Calculations with PET-MAD-S 1.6 in UPET 0.3.1 are carried out at several values of the pressure until the mean nearest-neighbour distance of GeSb2Se4 (I-4m2) lies within 0.0010 Å of 2.7916 Å. Calculations are available at the following settings only: 0, 0.5, 1 and 1.5 GPa.

The initial run is made at 0 GPa and gives 2.8184 Å.

The value so far is too high. Since pressure usually brings the atoms closer together, the next setting is 1 GPa, which gives 2.8007 Å.

Drawing a straight line through the two latest results gives roughly 1.51 GPa. The run is made at 1.5 GPa, the nearest available, and returns 2.7913 Å.

That result lies within the tolerance, and the search is complete.